**Finding a crystal with a target density among crystals that contain gold**

The aim was to find, among 15 crystals that contain gold, a crystal whose density is 7.6 g/cm³ to within 0.4 g/cm³. Each candidate was calculated separately using PBEsol in VASP. Below, the candidates are listed with their mean atomic mass, known in advance.

| candidate | structure | mean atomic mass (u) |
|---|---|---|
| NaAuB2Te4 | I422 | 94 |
| MnAu5 | Cmmm | 173 |
| MnAu2Sn | Heusler | 142 |
| AuBiAsCl | R3m | 129 |
| TaAu3Te2Se2 | Cmm2 | 148 |
| AgAuO2 | R-3m | 84 |
| AuBi3 | Fm-3m | 206 |
| K3Au3Sb2 | R-3m | 119 |
| In4Ag6AuPd | Cm | 117 |
| MnAu4 | I4/m | 169 |
| Cu2Ag3AuSn2 | Pm | 111 |
| InAu2PdSn4 | P2/m | 136 |
| LiAuTe4 | P2/c | 119 |
| CuAu | Pmmn | 130 |
| AgAuHg2Te2I2 | Pmc2_1 | 152 |

For crystals that contain gold, previous results indicate that the mean atomic mass and the density tend to rise together: where the mean atomic mass is higher, the density is mostly higher as well. This informs the order of candidates.

1. For the first candidate, AuBi3, the density comes out as 12.8 g/cm³.
2. That is too high, so the next candidate should have a lower mean atomic mass: AgAuHg2Te2I2, at 152 u. It gave 7.8 g/cm³.

The result agrees with 7.6 g/cm³, which identifies this crystal as the one sought.